Runs with PET-OMAD-S in UPET are made on 10 crystals that contain carbon, one candidate at a time, to find one with a Young's modulus of 103.34 GPa to within 10.00 GPa. The volume per atom of each candidate is known from earlier calculations:

```
candidate   structure  volume per atom (Å³)
Ti2NbCN2         I4mm                 9.949
Si3PbC4         P-43m                11.975
TaNbW2C2N2       Pmm2                10.497
Nb3BC          Pmc2_1                11.973
GeSiC2          P-4m2                11.092
HfSiC2            R3m                13.043
GeSn3C2          P3m1                19.559
Si2Ge3Sn2C        R3m                21.345
Ta3VC2N2         P3m1                10.419
HfNb3CN3        Pm-3m                10.823
```

Among crystals that contain carbon, a larger volume per atom has mostly gone with a lower Young's modulus in earlier results. The search uses this as a guide.

1. We begin with TaNbW2C2N2. Its Young's modulus is calculated as 536.43 GPa.
2. Above target, hence a candidate with a larger volume per atom: GeSn3C2, with 19.559 Å³, giving 97.75 GPa.

This crystal is the one sought, and the search ends.